Control of the density of Co2NiSi6 (P-3m1) by the pressure

To find where the density of Co2NiSi6 (P-3m1) equals 5.106 g/cm³ within 0.010 g/cm³, we vary the pressure and calculate each setting with optB88-vdW in VASP 6.6.1. We compute this quantity only at 0, 2, 4, 6 and 8 GPa.

A first calculation at 0 GPa gives 4.883 g/cm³. With the current value too low, we turn to 2 GPa, because pressure raises the density. This run yields 4.942 g/cm³. A straight line through the last two runs reaches the target at about 7.6 GPa. The nearest available setting, 8 GPa, gives 5.104 g/cm³. The result meets the tolerance, and no further runs are needed.